The lattice parameter c of SiGe (P3m1) should come to 12.81 Å, within 0.01 Å. I search over the pressure, with PET-MAD-S 1.6 in UPET. I have no settings other than 0, 1, 2, 3 and 4 GPa to work with.

I start at 3 GPa. It gives 12.76 Å. So far the result is too low. I know that pressure usually shortens the lattice parameters. That points to 1 GPa, and there I got 12.86 Å. From a straight line through the last two runs: about 2.0 GPa. Next run at 2 GPa, the closest I can use. Result: 12.81 Å. That is within the tolerance, so I stop here.